Which of 11 crystals that contain titanium has an elastic constant C33 of 475 GPa, within 20 GPa? We calculate the elastic constant C33 with PET-OMat-S in UPET 0.3.1, one candidate after another.

Earlier calculations give the formation energy of each candidate, as the following table lists.

| candidate | structure | formation energy (eV/atom) |
|---|---|---|
| TiVGe | P4/nmm | -0.57 |
| Hf2TiCrN4 | P-3m1 | -1.21 |
| TiAl2W | P4/mmm | -0.15 |
| TiTaCo3Ru3 | P4mm | -0.20 |
| TiB2 | P6/mmm | -1.04 |
| TiTaCrN3 | P-3m1 | -1.06 |
| LaTiAl4 | P6/mmm | -0.35 |
| TiWTe8 | P422 | -0.21 |
| Hf2Ti2N3 | R3m | -1.48 |
| ScTiN2 | P4/mmm | -1.86 |
| Ti2CrC2N | I4mm | -0.81 |

The choice follows a trend from earlier results for crystals that contain titanium: where the formation energy is higher, the elastic constant C33 is mostly lower.

The search starts at TiTaCrN3, whose elastic constant C33 is 319 GPa. To bring the result up, we take a crystal with a lower formation energy, namely ScTiN2 at -1.86 eV/atom. Its result is 457 GPa. This crystal meets the target of 475 GPa, and the search stops.